Target minimum direct gap across crystals of space group I-4 that contain selenium

The aim is to find, among 8 crystals of space group I-4 that contain selenium, one with a minimum direct gap of 0.439 eV, within 0.080 eV. Candidates are calculated one by one with LDA in GPAW. Structures come from a prior relaxation with PBEsol. The mean atomic mass is already known for every candidate:

\begin{tabular}{lr}
\hline
candidate & mean atomic mass (u) \\
\hline
Mg5Te4Se & 71 \\
ZnAl2Se4 & 62 \\
Zn5Te4Se & 92 \\
BeSeO4 & 25 \\
Cd5Te4Se & 115 \\
HgAl2Se4 & 81 \\
Ga2HgSe4 & 94 \\
LiSiBSe4 & 52 \\
\hline
\end{tabular}

For crystals of space group I-4 that contain selenium, earlier results show mean atomic mass and minimum direct gap mostly moving in opposite directions. A higher mean atomic mass therefore points to a smaller minimum direct gap. The search starts with Mg5Te4Se, which gives 2.183 eV. A higher mean atomic mass should lower the result, so Cd5Te4Se (115 u) follows and gives 0.431 eV. That matches the target of 0.439 eV, so this is the crystal sought. The search ends after two runs.